Here the question is which crystal among 8 crystals of space group Pmmm reaches a formation energy of −0.475 eV/atom, within 0.020 eV/atom. We calculate the formation energy candidate by candidate with optB86b-vdW in VASP.

The following table shows the volume per atom for each candidate, as obtained in earlier calculations.

```
candidate  volume per atom (Å³)
MnNiPdPt                  13.55
HfTiSiGe                  16.79
Ti3TaSi4                  14.82
CoNiPdPt                  13.05
FeNiPdPt                  13.34
NiCuPdSn                  14.32
VNi4Mo                    11.67
NiPdPtRu                  13.67
```

We can guide the search with a trend seen in earlier results for crystals of space group Pmmm: where the volume per atom is larger, the formation energy is mostly lower.

As a first candidate we take CoNiPdPt, which gives −0.009 eV/atom.

The result lies above the target. Following the rule of thumb, we pick a crystal whose volume per atom is larger, namely Ti3TaSi4 (14.82 Å³), and obtain −0.466 eV/atom.

This crystal is therefore the one we were looking for, and the search ends here.